Search over share of Si replaced by Ge for a chosen band gap of SiO2 (P6_3/mmc)

The band gap of SiO2 (P6_3/mmc) was to be brought to 2.1 eV, within 0.2 eV, by choosing the share of Si replaced by Ge. Each run used revPBE+D3(BJ) in VASP. Runs were possible only at 0, 25, 50, 75 and 100 %.

The search started at 0 %, which gave 5.6 eV.

Since the opening run sat at the edge of the available settings and came out too high, only one direction was left to search. 50 % followed and returned 3.9 eV.

The direction was right, the step too small. The next run, at 100 %, gave 2.2 eV.

This was within the tolerance, and the search for 2.1 eV ended after three runs.